Searching crystals that contain aluminium for a target formation energy

Search over 12 crystals that contain aluminium for a formation energy of -0.438 eV/atom within 0.040 eV/atom. Method: r2SCAN in the unnamed code, one candidate per run.

Known volumes per atom of the candidates, from earlier calculations:

| candidate | volume per atom (Å³) |
|---|---|
| Al4CuIr (I422) | 15.0 |
| AlGaSbAs (Cm) | 25.8 |
| AlGa3Cd4As4S4 (R3m) | 23.9 |
| Al7Ir (Cmmm) | 15.0 |
| AlGaSbN (Pmm2) | 18.5 |
| Al4GaSb5 (Imm2) | 29.4 |
| InAlN2 (Cm) | 12.8 |
| ScAlAg2O4 (P-3m1) | 12.4 |
| Al2Ga4In2As5N3 (Pm) | 18.8 |
| TiAlAg (P3m1) | 16.6 |
| Ti3NbAl2N2 (P3m1) | 13.3 |
| LuAlB4 (Cmmm) | 9.8 |

In earlier results for crystals that contain aluminium, volumes per atom and formation energies mostly rise together, a larger volume per atom going with a higher formation energy. This guides the choice.

For Al2Ga4In2As5N3, tried first, the formation energy comes out at -0.315 eV/atom. Too high. Next is AlGaSbN, whose volume per atom is smaller (18.5 Å³). Result: -0.187 eV/atom. The rule of thumb fails for AlGaSbN: its result is further from the target. Volume per atom does not settle it, so the search continues. To come down, the search turns to a smaller volume per atom: TiAlAg (volume per atom 16.6 Å³) yields -0.040 eV/atom. Against the rule of thumb, TiAlAg lands further from the target. Volume per atom alone does not decide, and the search goes on. To come down, the search turns to a smaller volume per atom: InAlN2 (volume per atom 12.8 Å³) yields -0.780 eV/atom. Too low. Next is Al4CuIr, whose volume per atom is larger (15.0 Å³). Result: -0.445 eV/atom. The result meets -0.438 eV/atom within the tolerance, and this crystal is the one looked for.